Search among crystals that contain silicon for a given density

Target: a density of 12.50 g/cm³, within 0.30 g/cm³. Candidates: 11 crystals that contain silicon. Method: MACE-MPA-0 in MACE, one candidate at a time. Known mean atomic mass of each candidate:

```
candidate             mean atomic mass (u)
Zr3Si (P4_2/n)                          75
SiGe3Sn4 (Pm)                           90
Nb5Si3 (P6_3/mcm)                       69
Si3GeC2 (Imm2)                          30
HfNiSi4 (P2/c)                          58
MgAg2SiO4 (I-4)                         42
Nb3Si (Cu3Au type)                      77
ZrTa6SiC4 (P-6m2)                      104
SiSnC2 (P-4m2)                          43
Ni3PtSi4Ge4 (I4/mmm)                    65
CoIrSi (P6_3/mmc)                       93
```

Among crystals that contain silicon, a higher mean atomic mass mostly goes with a higher density. Earlier results show this, and the search uses it.

First candidate: SiGe3Sn4. Result: 5.25 g/cm³.

The result is below the target. Next is ZrTa6SiC4, whose mean atomic mass is higher, at 104 u. It gives 12.82 g/cm³.

Above the target, so we move to a lower mean atomic mass. CoIrSi has 93 u and gives 12.65 g/cm³.

This is the one that was looked for. The search stops after three runs.